The question is at which biaxial strain in the (11-20) plane the mean nearest-neighbour distance of Cr2Si (P-3m1) comes to 2.4446 Å, within 0.0030 Å. It is settled by PET-OMat-S calculations run in UPET. Possible settings: -2.4, -1.6, -0.8 and 0 % only.

A first calculation at 0 % yields 2.4543 Å. Stretching a crystal usually moves its atoms apart. With the current value too high, that points to −0.8 %, which gives 2.4393 Å. No setting meets the target of 2.4446 Å. The results of −0.8 % and 0 %, neighbouring settings, lie on either side of it, but neither is within the tolerance. Closest is −0.8 %, with 2.4393 Å. A straight line between the two results reaches 2.4446 Å at about −0.52 %.